Search for a given formation energy in crystals that contain indium

Aim: among 12 crystals that contain indium, find one with a formation energy of -0.8214 eV/atom, within 0.0700 eV/atom. Candidates are calculated one by one with SevenNet-l3i5 in SevenNet.

The table gives the known mean atomic mass for every candidate.

```
candidate           mean atomic mass (u)
Sr3NbInO7 (I4mm)                      49
AlInCuO4 (R3m)                        38
LiInO (P4/mmm)                        46
AlIn5As4P2 (Pmm2)                     80
AlGa3In2Sb6 (Cm)                     100
AlInCdO4 (R3m)                        45
AlGa4InAs6 (P3m1)                     73
In3As2P (I-4m2)                       88
Zr2ZnInNi (Cmmm)                      84
AlGa2In2P5 (Cm)                       55
InAs (zinc blende)                    95
NbInPb2O6 (P4/mmm)                    72
```

Among crystals that contain indium, those whose mean atomic mass is higher have mostly shown a higher formation energy in earlier results. The search uses this as a guide. The first candidate, AlGa3In2Sb6, gives -0.1250 eV/atom. This is too high. The next candidate should have a lower mean atomic mass. AlIn5As4P2, at 80 u, gives -0.2896 eV/atom. To come down, the next choice is NbInPb2O6, whose mean atomic mass of 72 u is lower. It gives -1.6738 eV/atom. A straight line through the two latest results reaches the target at a mean atomic mass of about 77 u. Next is AlGa4InAs6, the closest left at 73 u, giving -0.3319 eV/atom. Search closed without a match. The results so far and the search rule place the wanted crystal at a mean atomic mass between 72 u and 73 u, but none of the untried candidates falls in that range. The closest result was that of AlGa4InAs6, at -0.3319 eV/atom.